# Finding the strain along [110] under uniaxial stress that gives Ti2N (rutile) the uniaxial stress I want

The question is at which strain along [110] under uniaxial stress the uniaxial stress of Ti2N (rutile) reaches 3.63 GPa, within 0.40 GPa, and PET-OMat-S calculations in UPET are used to find it. Only -1.5, -0.75, +0.75 and +1.5 % are available as settings for the runs.

A first calculation at +0.75 % comes out at 1.96 GPa.

Because more stretching needs more tensile stress, a result that is too low points toward +1.5 %. Running that setting gives 3.48 GPa. That is within the tolerance of the target, so the search stops here.